# Picking one of the crystals that contain zinc by its density

Task: which of 11 crystals that contain zinc has a density of 5.733 g/cm³, within 0.200 g/cm³? We calculate the density with PBE+D3(BJ) in the unnamed plane-wave code, one candidate at a time. Each candidate has a known mean atomic mass. You find it in the following table.

```
candidate	structure	mean atomic mass (u)
ZnCl2	P4_2/nmc	45.43
ZnS	P6_3mc	48.72
Cu2ZnSnS4	I-4	54.93
ZnS	P3_221	48.72
ZnSe	zinc blende	72.18
ZnGaSiH	P3m1	41.05
InGaZnO4	R3m	44.85
Zn2H10C8O11	P1	13.32
ZnSiP2	I-42d	38.85
ZnCu	CsCl type	64.46
ZnW2Br4	P-3m1	107.53
```

For crystals that contain zinc, earlier results show that a higher mean atomic mass mostly goes with a higher density. We use this to pick the next candidate. First we calculate ZnSiP2. Its density is 3.458 g/cm³. This is too low. So we pick a crystal with a higher mean atomic mass: ZnCu, with 64.46 u. It gives 8.677 g/cm³. The result is too high, so we go to a lower mean atomic mass. The next candidate is ZnGaSiH (mean atomic mass 41.05 u). We get 4.461 g/cm³. The value is below the target. So the next crystal should have a higher mean atomic mass. Cu2ZnSnS4 has 54.93 u, and it gives 4.649 g/cm³. The target was 5.733 g/cm³. Based on the results and the rule behind the search, the mean atomic mass of the wanted crystal should lie between 54.93 u and 64.46 u. No candidate left to try has a mean atomic mass there. The nearest value came from Cu2ZnSnS4: 4.649 g/cm³.